We searched 15 crystals of space group P4/mmm that contain oxygen for a Young's modulus of 77.79 GPa within 7.00 GPa, running SevenNet-0 in SevenNet on one candidate at a time. Each candidate's formation energy, taken from earlier calculations, is given in the table.

```
candidate,formation energy (eV/atom)
NaPbO2,-1.180
SrCaTa2O6,-2.836
Sr2NbSnO6,-2.501
Sr2NbAlO6,-2.934
KLaCd2O4,-1.746
Sr2TiBiO6,-2.394
BaSrRu2O6,-1.763
BaHfSO2,-2.763
Ba2LiGaO4,-2.142
Rb2Sn2O5,-1.496
LiInO,-1.145
KYHf2O6,-3.227
SrZrAl2O6,-2.935
TaNbPb2O6,-2.018
KLaSn2O6,-2.138
```

The choice was guided by earlier results for crystals of space group P4/mmm that contain oxygen: a higher formation energy mostly went with a lower Young's modulus.

The first candidate was NaPbO2, with a Young's modulus of 119.51 GPa.

Too high: the next choice was LiInO, whose formation energy was higher at −1.145 eV/atom. The result was 74.53 GPa.

This was the crystal the search had been looking for, found after two runs.